Which thickness of a film with (010) faces gives InAgS2 (Pna2_1) a minimum direct gap of 1.95 eV, to a tolerance of 0.06 eV? Runs with HSE06@PBE in GPAW 26.7.0 settle the question. All structures used here had first been relaxed with r2SCAN. Calculations are available at the following settings only: 4.1, 8.2, 12.3 and 16.3 Å.

The search begins at 8.2 Å, which gives 2.32 eV. With the value too high and only one run available, the direction is unknown, and a second run at 12.3 Å returns 2.07 eV. The change was in the right direction but too small, and 16.3 Å, further along, is tried next, giving 1.93 eV. This falls within the tolerance of the target, so the search ends.